## Finding the thickness of a film with (101) faces that gives Ti2Pd (I4/mmm) the wanted density of states near the Fermi level

The aim here is to find the thickness of a film with (101) faces at which Ti2Pd (I4/mmm) has a density of states near the Fermi level of 0.93 states/eV per atom, within 0.02 states/eV per atom. The calculations use r2SCAN in the unnamed code. The available runs cover 5.9, 8.8, 11.8 and 14.7 Å, and nothing in between or beyond.

We start at 8.8 Å, which gives 1.01 states/eV per atom. That is too high, and one run doesn't show which way to go, so a second run follows at 5.9 Å. It gives 1.20 states/eV per atom. That moved away from the target, so we switch to the other side and try 11.8 Å, which gives 0.93 states/eV per atom. This lands within the tolerance around the target of 0.93 states/eV per atom, so no further runs are needed.

The table below lists every run from the text above, from first to last.

```
thickness (Å),DOS within 0.2 eV of the Fermi level (states/eV per atom)
8.8,1.01
5.9,1.20
11.8,0.93
```